Among 13 films that contain germanium, we seek one with a work function of 4.665 eV within 0.050 eV. The work function is calculated for one candidate at a time with r2SCAN in the unnamed plane-wave code.

For each candidate, the mean nearest-neighbour distance has been determined in earlier calculations. These values are collected below.

```
candidate        crystal structure                    film  mean nearest-neighbour distance (Å)
TiPtGe(110)           half-Heusler                   6.3 Å                               2.5201
Ti2Si3Ge(100)                   C2                   8.5 Å                               2.5264
NiPtSiGe(010)               P2_1/m                   5.3 Å                               2.3006
NiPtGe(100)                   Pmmn                   7.0 Å                               2.3579
ThGe2(001)                    Cmcm                   9.9 Å                               2.7382
NiPdGe2(100)                Pmn2_1                   8.8 Å                               2.3759
TaAlGe(0001)                     –  9 Å, Al at the surface                               2.6357
NiGe(001)                     Pnma                  11.5 Å                               2.3329
LaIrGe3(100)                  I4mm                   8.9 Å                               2.5816
Ti2SiGe(010)                  C2/m                   3.7 Å                               2.6105
BaAg2Ge2(100)                    –  9 Å, Ag at the surface                               2.7159
Rh2SiGe(010)                Pmc2_1                   6.4 Å                               2.3114
ScZrGa2Ge2(010)               Amm2                   3.9 Å                               2.6865
```

As earlier results for films that contain germanium show, candidates whose mean nearest-neighbour distance is larger usually have a work function that is smaller. The search is steered by this trend. The initial candidate, ScZrGa2Ge2(010), returns a work function of 4.122 eV. With the result too low, TiPtGe(110) is selected for its smaller mean nearest-neighbour distance (2.5201 Å). Its calculated value is 4.351 eV. The result being too low, the search proceeds to NiPtGe(100), whose mean nearest-neighbour distance of 2.3579 Å is smaller. It returns 4.853 eV. Drawing a straight line through the last two points, the target corresponds to a mean nearest-neighbour distance near 2.4186 Å. Of those left, NiPdGe2(100) is closest at 2.3759 Å, and its result is 4.672 eV. Accordingly, this is the crystal in question, and the search ends here.